Which of 11 crystals that contain aluminium has a band gap of 3.570 eV, within 0.090 eV? We calculate the band gap with PBE in the unnamed plane-wave code, one candidate after another. For each candidate, the formation energy is already known from earlier calculations:

\begin{tabular}{lrr}
\hline
candidate & structure & formation energy (eV/atom) \\
\hline
Al2BiAs & P3m1 & -0.134 \\
Al2PN & P-4m2 & -0.713 \\
AlInHgSe2O2 & C2 & -1.039 \\
Al4AsP3 & Amm2 & -0.594 \\
AlGa2PN2 & P3m1 & -0.453 \\
LaAl2BiO6 & P-3m1 & -2.464 \\
Ti2AlN & P6\_3/mmc & -1.173 \\
Al3In2BN6 & P3m1 & -0.495 \\
Al3InO6 & R-3 & -2.540 \\
Al3GaIn4O12 & R3 & -2.056 \\
TiAl3 & I4/mmm & -0.408 \\
\hline
\end{tabular}

Earlier results for crystals that contain aluminium show that those with a higher formation energy mostly have a smaller band gap. This guides the choice of candidates.

Our first calculation, for TiAl3, gives a band gap of 0.000 eV.

This is too low, so we turn to a crystal with a lower formation energy: Al3InO6, with -2.540 eV/atom, which gives 3.545 eV.

The value lies within the tolerance, so this is the crystal in question and no further candidates need checking.